At what pressure does the change in volume per atom of TaNbCN (Cm) come to -0.5 %, within 0.1 %? This is settled by calculations with UPET using PET-OMAD-S. Only the settings 1.5, 3, 4.5 and 6 GPa are accessible to the calculations, which restricts the comparison to these points.

A calculation at 3 GPa provides the starting value of -1.0 %. Being too low, the value calls for a second run to find the direction, and at 4.5 GPa this yields -1.5 %. Drawing a straight line through the last two points suggests roughly 1.5 GPa, so the run is made at the nearest setting, 1.5 GPa, which yields -0.5 %. This value is within the tolerance of the target, so no further runs were needed, and the search was complete after three runs.

For reference, the table below lists every run discussed so far, arranged in the sequence in which it was performed.

```
pressure (GPa)	change in volume (%)
3	-1.0
4.5	-1.5
1.5	-0.5
```